## Finding a target bulk modulus among crystals that contain gallium

Which of 15 crystals that contain gallium has a bulk modulus of 40.3 GPa, within 5.0 GPa? This is answered by calculating the bulk modulus of one candidate at a time, with PBE in the unnamed code.

Listed below is the mean nearest-neighbour distance for each candidate, known from calculations carried out earlier.

| candidate | structure | mean nearest-neighbour distance (Å) |
|---|---|---|
| Y2Sc3GaN6 | R3 | 2.10 |
| Al3GaB2N6 | Cm | 1.72 |
| Y2AlGaN4 | P3m1 | 2.02 |
| ScGaInN3 | C2/c | 2.19 |
| GaAs | zinc blende | 2.49 |
| AlGa2As2P | Pm | 2.43 |
| GaInSb2 | P-4m2 | 2.75 |
| Al2Ga2AsN3 | R3m | 2.01 |
| ScGaIn2O6 | P-6m2 | 2.06 |
| AlGaSbAs | P3m1 | 2.56 |
| Al2GaAs3 | Cmc2_1 | 2.48 |
| GaAlSb2 | Pmn2_1 | 2.69 |
| GaCd3C | Pm-3m | 2.52 |
| AlGaAsN | P222_1 | 2.12 |
| Ga2InSbAs2 | P3m1 | 2.57 |

Among crystals that contain gallium, earlier results suggest that the bulk modulus mostly falls as the mean nearest-neighbour distance rises. The search uses this to choose the next candidate.

1. The search starts with AlGaSbAs, whose bulk modulus turns out to be 53.8 GPa.
2. Too high, so the next choice is GaAlSb2, whose mean nearest-neighbour distance is larger (2.69 Å). The result is 47.2 GPa.
3. To bring the result down, the search picks a crystal with a larger mean nearest-neighbour distance: GaInSb2 (2.75 Å). It gives 40.2 GPa.

This is the crystal that was looked for, found after three runs.